### Target mean nearest-neighbour distance of Rb2HgF4 (I4/mmm) by varying the pressure

Using VASP and r2SCAN, we sought the pressure at which the mean nearest-neighbour distance of Rb2HgF4 (I4/mmm) comes to 2.377 Å, with a tolerance of 0.001 Å. The possible settings are 0, 0.5, 1, 1.5 and 2 GPa, and no others.

The first run, at 0 GPa, gives 2.391 Å. 0.5 GPa is run next, because the value is too high and pressure usually brings the atoms closer together. It gives 2.383 Å. A linear estimate from the last two runs puts the target at about 0.88 GPa, so we run the closest setting, 1 GPa, and get 2.376 Å. This lies close enough to the target of 2.377 Å, and the search is complete after three runs.